For Mg2CdHgTe4 (P3m1), the thickness of a film with (11-20) faces was sought at which the minimum direct gap equals 2.530 eV to within 0.040 eV, using VASP 6.6.1 with HSE06. No settings other than 4.6, 6.9, 9.2 and 11.4 Å are accessible in the calculations.

The first run, at 11.4 Å, gave 2.130 eV. A value that was too low was obtained with the first run, which used an extreme setting. Settings on one side only are left to be tried. 9.2 Å was run next and yielded 2.357 eV. The change was in the right direction but insufficient, and 6.9 Å was therefore tried next, yielding 2.552 eV. The required value of 2.530 eV is reproduced within the tolerance. No further settings were tried.